Biaxial strain in the (001) plane and the volume per atom of ZnCdSnO4 (Pmma)

This search determines the biaxial strain in the (001) plane that brings the volume per atom of ZnCdSnO4 (Pmma) to 12.97 Å³ (tolerance 0.02 Å³). Each run is a vdW-DF-cx calculation in SIESTA. Runs are available only at -1.6, -0.8, 0, +0.8 and +1.6 %.

The first run, at 0 %, gives 13.16 Å³. The result so far is too high. Since stretching a crystal usually gives it more volume, the next run uses −1.6 %, which gives 12.98 Å³. The value falls inside the tolerance, and the search ends here.